Goal for PbSe (rock salt): find the share of Pb replaced by Mg at which its Poisson's ratio reaches 0.302, within 0.004. We calculate this with PET-OMAD-S in UPET. The available settings are limited to 0, 25, 75 and 100 %, and the answer must be sought among these.

At 100 % the first run comes out at 0.226. Since the first run already used an extreme setting and its value was too low, the search can only move one way. 25 % is next and gives 0.285. Going by a linear estimate, about 3 %. The nearest setting is 0 %, giving 0.303. That is within the tolerance, so the search stops here after three runs.